Calculations with SIESTA at the PBEsol level were used to find the strain along [0001] under uniaxial stress for which the minimum direct gap of ScGaN2 (R-3m) lies within 0.01 eV of 2.68 eV. The geometry of each crystal comes from a prior relaxation with PBE. I could run the calculations only at the following settings: -1.5, -0.75, 0, +0.75 and +1.5 %.

A first run at 0 % resulted in 2.63 eV. As the result was below the target and its direction of change was not yet known, I tried -0.75 % next and obtained 2.66 eV. According to a linear estimate, the target lies at about -1.25 %. The run at -1.5 %, as close to this as the settings allow, gave 2.68 eV. The result meets the target of 2.68 eV within the tolerance, which ended the search after three runs.

The complete sequence of runs is given below.

| strain (%) | minimum direct gap (eV) |
|---|---|
| 0 | 2.63 |
| -0.75 | 2.66 |
| -1.5 | 2.68 |